Sought here is the biaxial strain in the (0001) plane that gives TaReTe2S2 (P3m1) an in-plane stress of 1.0 GPa within 0.2 GPa. The values come from PBE+D3(BJ) in GPAW 26.7.0. Runs are possible only at -1.5, -0.75, +0.75 and +1.5 %.

A first calculation at −1.5 % returns −1.9 GPa. Next is −0.75 %, chosen because more stretching needs more tensile stress and the value so far is too low. It gives −1.0 GPa. Following a straight line through the last two runs leads to about +0.92 %. At +0.75 %, nearest to that, the result is 1.0 GPa. The target of 1.0 GPa is met within the tolerance, and the search is complete after three runs.